### Target formation energy in crystals that contain silver

Using r2SCAN in VASP, the formation energy is calculated for candidates from 13 crystals that contain silver in turn until one lies within 0.0900 eV/atom of −0.7683 eV/atom. The following values of the mean nearest-neighbour distance come from earlier calculations on the candidates.

```
candidate       structure  mean nearest-neighbour distance (Å)
LiAg2F4            spinel                                 2.02
Sc4Cu3AgO8           R-3m                                 1.94
Zn2Ag4Si2S5O3          P1                                 2.02
NaSc2AgSe4         P4/mmm                                 2.74
NaIn2AgSe4            I-4                                 2.64
AgSe3               Im-3m                                 2.77
La4MgIn3Ag8         Pm-3m                                 3.11
InAgTeSe       I2_12_12_1                                 2.68
Y3Zn2Ag             P-3m1                                 3.08
Ca3Ag3SbP2            P-6                                 2.81
TaAlAgRu            F-43m                                 2.73
In5Ag4Au3              Cm                                 2.80
VTlAgF6             F-43m                                 2.05
```

Earlier results for crystals that contain silver show that those with a larger mean nearest-neighbour distance mostly have a higher formation energy. This guides the choice of the next candidate.

Starting with Y3Zn2Ag, the result is −0.3838 eV/atom.

Above target. Next is Ca3Ag3SbP2, chosen for its smaller mean nearest-neighbour distance (2.81 Å), with the result −0.8155 eV/atom.

This crystal meets the target, which ends the search.